We want to find the biaxial strain in the (110) plane at which CaMnBi2 (P4/nmm) has a maximum atomic spin moment of 3.58 μB, to within 0.01 μB. The calculations are done with PBEsol in VASP 6.6.1. Keep in mind that calculations are possible at -3, -2, -1 and 0 % and at no other settings.

We begin with 0 %, which yields 3.63 μB. Because the opening run was made at an extreme setting and already gave a value that is too high, the search can only move in one direction. We continue with -1 %, which yields 3.60 μB. A straight line through the last two runs reaches the target at about -1.7 %. The nearest available setting is -2 %, which gives 3.58 μB. The result is within the tolerance, which completes the search. In total we made three runs.